Target: a maximum zone-centre phonon frequency without LO shift of 317.2 cm⁻¹, with a tolerance of 20.0 cm⁻¹. Candidates: 8 crystals that contain rubidium. Each is calculated in turn with PBEsol in VASP.

The mean atomic masses of all candidates are available beforehand and listed here:

```
candidate	mean atomic mass (u)
Rb2NaRhF6 (Fm-3m)	41.1
RbCaInP2 (P-4m2)	60.5
RbAlO2 (Fd-3m)	36.1
Rb2HgO2 (I4/mmm)	80.7
RbBrO3 (R3m)	42.7
Rb2NbVO6 (Fm-3m)	41.1
RbInBrCl (P4mm)	78.9
RbNbS3 (Amm2)	54.9
```

Earlier results for crystals that contain rubidium point to a trend. A higher mean atomic mass mostly comes with a lower maximum zone-centre phonon frequency without LO shift, so we pick candidates accordingly. For RbAlO2, the first crystal calculated, the maximum zone-centre phonon frequency without LO shift is 941.5 cm⁻¹. The value is above the target. A higher mean atomic mass is therefore sought, and RbInBrCl (78.9 u) is calculated next, giving 132.7 cm⁻¹. Because the result is too low, RbCaInP2 is calculated next. Its mean atomic mass of 60.5 u is lower, and it yields 319.4 cm⁻¹. The value is within the tolerance, so the search ends with this crystal after three runs.